There are 10 bismuth-doped crystals to choose from. The aim is a substitution energy of 7.2 eV, within 0.3 eV. Candidates are calculated one after the other with MACE-MPA-0 in MACE 0.3.16.

We already have the distance to the site's neighbours of each candidate from earlier calculations. The values are as follows.

```
candidate  crystal structure                                                               defect  mean distance to neighbours (Å)
Zr2SiGeO8                I-4                                           Bi-doped, cell of 24 atoms                           2.3665
Zn2SeS                 P-4m2  Bi-doped, −0.8% biaxial strain in the (001) plane, cell of 32 atoms                           2.6025
Cu2ZnSnS4                I-4                                           Bi-doped, cell of 32 atoms                           2.7041
Ti3NbCN3                 R3m                                           Bi-doped, cell of 32 atoms                           2.3325
TiGeO3                     –                                    Bi-doped, sheet, cell of 30 atoms                           2.0970
Zn5Se2S3               I-4m2                                           Bi-doped, cell of 50 atoms                           2.7155
Ba2ZrO4               I4/mmm                                           Bi-doped, cell of 35 atoms                           2.2394
HfSnO4                  Cmmm                                           Bi-doped, cell of 24 atoms                           2.2398
CdAs2                 I4_122                                           Bi-doped, cell of 24 atoms                           2.8878
SiGe                    Imm2                                           Bi-doped, cell of 32 atoms                           2.7044
```

We use a rule from earlier results for bismuth-doped crystals. In these crystals, the substitution energy mostly falls as the distance to the site's neighbours rises. So a larger distance to the site's neighbours points to a lower substitution energy. The search begins with Bi-doped SiGe, which gives 0.8 eV. The value is too low. We therefore choose a crystal with a smaller distance to the site's neighbours. That crystal is Bi-doped Ba2ZrO4, with 2.2394 Å. It gives 7.2 eV. The result lies within the tolerance. So this is the crystal sought.